Among 11 crystals that contain caesium, a volume per atom of 17.83 Å³, within 0.90 Å³, is sought. Each candidate is calculated in turn with PBEsol in VASP.

For all candidates the mean atomic mass is known and listed below.

```
candidate    structure  mean atomic mass (u)
CsS2            I4/mmm                  65.7
CsZn4Sb2As      P4/mmm                  89.1
CsCuCl3       P6_3/mmc                  60.6
CsNb2TlO7       P4/mmm                  57.7
Cs2TeI3Br3         R3m                 112.6
Cs2LiInCl6      P4/mmm                  60.0
CsNa3F4          Pm-3m                  34.7
Cs2Rb2IN            Pm                  96.3
CsO              P-62m                  74.5
Cs2MgS2O6         R-3m                  40.9
Cs2LiIrC6N6      Fm-3m                  38.8
```

For crystals that contain caesium, earlier results link a higher mean atomic mass to a larger volume per atom in most cases. The choice follows this rule.

The first candidate is Cs2LiIrC6N6, with a volume per atom of 19.06 Å³. Too high. Next is a crystal with a lower mean atomic mass: CsNa3F4, at 34.7 u. It gives 18.07 Å³. CsNa3F4 meets the target with 18.07 Å³, after two runs.